A search among crystals of space group Cm that contain antimony for a given density of states near the Fermi level: progress report

Using PBE in CP2K, we calculate the density of states near the Fermi level of 9 crystals of space group Cm that contain antimony one at a time until we find one at 0.467 states/eV per atom, within 0.010 states/eV per atom.

The mean atomic mass is already known for each candidate and is listed in the table below.

```
candidate,mean atomic mass (u)
In2Ni3Sb2,92.75
Ga2B3Sb2N3,45.74
SrHfSb6,124.58
MgGe2SnSb4,96.91
TaNb3Sb2As2,106.63
GaIn2SbN4,59.64
Al2Ni3Sb2,67.65
Al3In2Sb2N3,59.61
Sn5Sb,119.22
```

A useful guide comes from earlier results for crystals of space group Cm that contain antimony: where the mean atomic mass is higher, the density of states near the Fermi level is mostly higher as well. For the first candidate, Ga2B3Sb2N3, the result is 0.179 states/eV per atom. This falls short of the target. A candidate with a higher mean atomic mass is needed, and TaNb3Sb2As2, with a mean atomic mass of 106.63 u, gives 0.253 states/eV per atom. The result is below the target, which points to a crystal with a higher mean atomic mass. Next is SrHfSb6 (124.58 u), giving 0.470 states/eV per atom. This crystal meets the target within the tolerance, so no further candidates were needed after three runs.